**Finding the strain along [010] under uniaxial stress that gives Al4SbAsP2 (Pmm2) a chosen transverse strain**

The aim is to find the strain along [010] under uniaxial stress at which the transverse strain of Al4SbAsP2 (Pmm2) reaches −0.304 %, within 0.060 %. Calculations with SevenNet-l3i5 in SevenNet 0.13.0 answer this. Each calculation must use one of the settings -2, -1, +1 and +2 %. Settings outside this list are not available.

Starting at +2 %, the calculation returns −0.553 %.

The value obtained so far was too low. It is known that a crystal that is stretched in one direction usually shrinks across it. The next run therefore used +1 %, on the side this points to. It gave −0.275 %.

This value is within the tolerance. The search ends after two runs.

The setting for exactly −0.304 %, interpolated between the runs, is about +1.10 %.